Question: which of 12 crystals that contain calcium has an effective hole mass of 0.796 mₑ, within 0.030 mₑ? The effective hole mass is calculated with PBE in VASP 6.6.1, one candidate at a time. Before these calculations, the crystal structures had been relaxed with PBEsol.

Earlier calculations already provide the minimum direct gaps of the candidates, shown here:

| candidate | structure | minimum direct gap (eV) |
|---|---|---|
| SrCaO2 | Pnma | 3.23 |
| Ca4SbAsO | I4mm | 1.26 |
| Ca2In2O5 | C2/c | 1.14 |
| BaCaMg4Sb4 | P2/m | 0.82 |
| BaCaMg4P4 | P2/m | 1.31 |
| CaZrAl2O6 | P4/mmm | 2.46 |
| Ca4SbPO | I4mm | 1.26 |
| Ba2Ca3As2O2 | I4/mmm | 1.15 |
| CaZn3O4 | R3m | 1.09 |
| BaCaMg4Bi4 | P2/m | 0.45 |
| CaZr2PbO6 | Amm2 | 3.39 |
| Ca4BiSbO | I4mm | 1.10 |

For crystals that contain calcium, earlier results suggest that the effective hole mass is mostly larger where the minimum direct gap is larger, so the choice follows the minimum direct gap.

Ca4SbPO comes first. Its effective hole mass is 0.339 mₑ. To go up, the next choice is SrCaO2, whose minimum direct gap of 3.23 eV is larger. It gives 1.311 mₑ. A straight line through the last two results puts the target at a minimum direct gap of about 2.19 eV. Of those left, CaZrAl2O6 comes nearest (2.46 eV) and gives 0.778 mₑ. This is the crystal that was wanted, and the search ends.